The problem is to find the biaxial strain in the (001) plane at which the density of KGe3P3 (Pmc2_1) reaches 3.22 g/cm³, within 0.01 g/cm³. Calculations with PET-MAD-S 1.6+D3(BJ) in UPET are used to answer it. Only the settings -1.2, 0, +1.2 and +2.4 % may be used for runs. Intermediate values are not accessible.

Starting at 0 %, we obtain 3.34 g/cm³.
We know from physics that stretching a crystal usually lowers its density. With the present value too high, the appropriate next setting is +2.4 %, and the calculation there gives 3.22 g/cm³.
This agrees with the target within the tolerance, and the search concludes.